The goal is a crystal with a volume per atom of 41.1 Å³, within 1.0 Å³, from a pool of 12 crystals that contain tellurium. Calculations with PBE, run in VASP, check the candidates one by one. What is known in advance is the mean atomic mass of each candidate, given in the following table.

| candidate | structure | mean atomic mass (u) |
|---|---|---|
| MgZnTe2O8 | P2 | 39 |
| RbCaYTe3 | Cmcm | 100 |
| MgCd3Te4 | P3m1 | 109 |
| Tl3SbTe3 | R3m | 160 |
| ZnHg2PbTe2S2 | P3m1 | 124 |
| Zn6Te2Se3S | P3m1 | 76 |
| Ba2CaTeO6 | I4/m | 54 |
| MoTeS6 | P4/mmm | 52 |
| Cs2Te | antifluorite | 131 |
| Bi2TeS2 | I4_1md | 122 |
| Pb2TeS | Pm | 144 |
| CaMn3Te4 | P-3m1 | 89 |

Within crystals that contain tellurium, earlier results link a higher mean atomic mass to a larger volume per atom in most cases. That link steers the choice.

Calculated first, Cs2Te yields a volume per atom of 61.0 Å³. The value is above the target, so the next choice is Ba2CaTeO6, with a lower mean atomic mass of 54 u, and it gives 15.3 Å³. A linear estimate from the last two results points to a mean atomic mass near 97 u. The closest remaining candidate is RbCaYTe3, with 100 u, and its result is 40.5 Å³. That is close enough to the target to end the search, after three runs, with this crystal.